This section seeks the biaxial strain in the (010) plane that brings the volume per atom of ScTaB2 (Pmn2_1) to 12.41 Å³, within 0.02 Å³. The calculations are done with PET-OMat-S in UPET. Only the settings -0.75, 0, +0.75 and +1.5 % were available for the runs.

With 0 % as the first setting, the result is 12.10 Å³. It is known that stretching a crystal usually gives it more volume. With the present value too low, the next run therefore uses +0.75 %, which yields 12.25 Å³.

A straight line through the last two runs reaches the target at about +1.55 %. The nearest available setting is +1.5 %, and it gives 12.40 Å³. Since this result is close enough to the target of 12.41 Å³, the search ends.

All of the runs described so far are summarised below, in the sequence in which they were performed.

\begin{tabular}{lr}
\hline
strain (\%) & volume per atom (Å³) \\
\hline
0 & 12.10 \\
0.75 & 12.25 \\
1.5 & 12.40 \\
\hline
\end{tabular}